The strain along [001] under uniaxial stress at which BaSrZrTiO6 (Pmm2) reaches a target uniaxial stress

The question was at which strain along [001] under uniaxial stress the uniaxial stress of BaSrZrTiO6 (Pmm2) comes to -1.691 GPa, within 0.300 GPa. We answered it with vdW-DF-C09 calculations in SIESTA. Runs can be performed at -1.5, -0.75, +0.75 and +1.5 %, and at no other setting.

The starting point was +1.5 %, which gave 2.718 GPa. So far the result is too high. It is known that more stretching needs more tensile stress. The search therefore moves to -0.75 %. There the value is -1.731 GPa. This meets the tolerance. In total, the search required two runs. Between the runs, the value of -1.691 GPa would be reached at roughly -0.730 %.